Determination of the pressure that sets the band gap of Si3N4 (P6_3/m)

At which pressure does the band gap of Si3N4 (P6_3/m) come to 5.836 eV, to within 0.006 eV? Calculations with HSE06@PBE in GPAW 26.7.0 are used to find out. Geometry relaxation had been carried out with PBE and was not repeated here. Only the settings 0, 2, 4 and 8 GPa can be run.

Run 1 at 0 GPa gives 5.720 eV. Run 1 was made at an extreme setting. Its result falls short of the target, which leaves the settings on one side as the only candidates. 2 GPa follows and yields 5.749 eV. A straight line through the last two points meets the target at about 8.0 GPa, so the next run is at 8 GPa, the nearest available setting. It gives 5.833 eV. This is within the tolerance, and the search ends.